A target maximum atomic spin moment among crystals that contain tantalum

To find which of 12 crystals that contain tantalum reaches a maximum atomic spin moment of 0.4 μB within 0.1 μB, calculations with PBEsol in VASP are made candidate by candidate.

Earlier calculations provide the density of states near the Fermi level for every candidate, as collected in the following table.

\begin{tabular}{lrr}
\hline
candidate & structure & DOS within 0.2 eV of the Fermi level (states/eV per atom) \\
\hline
TaMnSi2Pb2 & C2/m & 0.60 \\
TaMn2Al & Heusler & 0.77 \\
TiTa2Cr2C5 & I4/mmm & 0.54 \\
Ta4Co4NiRu & P4/mmm & 1.08 \\
TaFeSn2O6 & Fm-3m & 0.16 \\
TaNbMn4 & F-43m & 1.53 \\
TaMn3Zn4 & Cmmm & 0.65 \\
TaCrN2 & P3m1 & 0.47 \\
TaVTe4 & P2/m & 0.59 \\
Ti3TaN4 & Pmm2 & 0.65 \\
NaTiTa2O6 & Fm-3m & 0.40 \\
Ta4Fe2IrOs & R-3m & 0.83 \\
\hline
\end{tabular}

Since earlier results for crystals that contain tantalum show a higher density of states near the Fermi level mostly going with a smaller maximum atomic spin moment, the candidates are chosen accordingly.

First comes TaVTe4, with a maximum atomic spin moment of 1.2 μB. With the result above the target, Ta4Fe2IrOs is chosen for its higher density of states near the Fermi level of 0.83 states/eV per atom. It gives 1.7 μB. Against expectation, Ta4Fe2IrOs led away from the target, so factors besides the density of states near the Fermi level matter. The search continues nonetheless. Since the result is too high, the next candidate has a higher density of states near the Fermi level. This is Ta4Co4NiRu, at 1.08 states/eV per atom, and it gives 1.2 μB. On a straight line through the two latest results, the target lies near a density of states near the Fermi level of 1.48 states/eV per atom. Among the remaining candidates, TaNbMn4 (1.53 states/eV per atom) is closest and yields 0.4 μB. Since this is within the tolerance of the target value, this crystal is the one that was looked for, found after four runs.